Using PET-MAD-S 1.6 in UPET 0.3.1, I searched for the biaxial strain in the (001) plane that gives Ti2IrMoSi4 (Pm) a volume per atom of 14.14 Å³, within 0.01 Å³. Runs were possible only at -4.5, -3, -1.5 and 0 %, so the answer is limited to these settings.

The run at 0 % comes first and gives 14.27 Å³. The value so far is too high. Since stretching a crystal usually gives it more volume, I moved to -1.5 %, which gave 14.13 Å³. It meets the target of 14.14 Å³ within the tolerance, so I made no further runs.